### Determination of the pressure giving a set density for BaSe (rock salt)

We seek the pressure that brings the density of BaSe (rock salt) to 4.957 g/cm³, within 0.030 g/cm³, using TPSS calculations in VASP. Restriction: the setting is limited to 0, 1, 2 and 4 GPa.

First result, at 0 GPa, is 4.887 g/cm³. The value so far is too low. Since pressure raises the density, the next setting is 1 GPa, on the side this indicates. It gives 5.013 g/cm³. The target 4.957 g/cm³ falls between the results for 0 GPa and 1 GPa, which are adjacent settings. Both miss the tolerance. Closest: 1 GPa, at 5.013 g/cm³. A straight line between the two results crosses the target near 0.6 GPa.